To find which of 11 crystals that contain aluminium has a minimum direct gap of 1.4 eV within 0.1 eV, calculations with WC in FLEUR were carried out candidate by candidate. Before the present calculations, all structures had been relaxed using PBEsol.

Known values of mean atomic mass for the candidates are given in the table.

| candidate | structure | mean atomic mass (u) |
|---|---|---|
| YScAl2O6 | I-42m | 28.38 |
| Al2GaSbAs2 | I-4m2 | 65.88 |
| AlIn2N3 | I-4m2 | 49.77 |
| AlGaInP3 | P3m1 | 50.74 |
| AlInS3 | P6_3/mmc | 47.60 |
| AlCuS2 | Pmn2_1 | 38.66 |
| Sc4AlInN6 | Cm | 33.81 |
| Al3Sb2As | Imm2 | 66.56 |
| GaAlSb2 | P-4m2 | 85.06 |
| ScAl2InN4 | P2/m | 33.72 |
| InAlN2 | P-4m2 | 42.45 |

The selection was guided by earlier results for crystals that contain aluminium, in which a higher mean atomic mass is mostly accompanied by a smaller minimum direct gap.

For AlGaInP3, the first candidate, the calculation gave 1.0 eV.

This result is too low, so a candidate with a lower mean atomic mass was taken next: InAlN2, with a mean atomic mass of 42.45 u. It gave 1.1 eV.

Too low a result led to the choice of a crystal with a lower mean atomic mass, namely Sc4AlInN6 (33.81 u), which yielded 1.3 eV.

The search was accordingly concluded, this crystal being the one that was looked for.